We search for the biaxial strain in the (001) plane that brings the volume per atom of VB (Cmcm) to 9.18 Å³ ± 0.02 Å³, using PET-OMat-S in UPET. No settings other than -0.75, 0, +0.75 and +1.5 % can be run.

At 0 %, the first calculation yields 9.11 Å³. Because stretching a crystal usually gives it more volume, a value that is too low points to +0.75 % as the next setting. That run gives 9.23 Å³. The search ends without a match. The results at 0 % and +0.75 %, which are neighbours among the available settings, bracket 9.18 Å³, yet both fall outside the tolerance. +0.75 % comes closest, at 9.23 Å³. Linear interpolation puts the target near +0.44 %.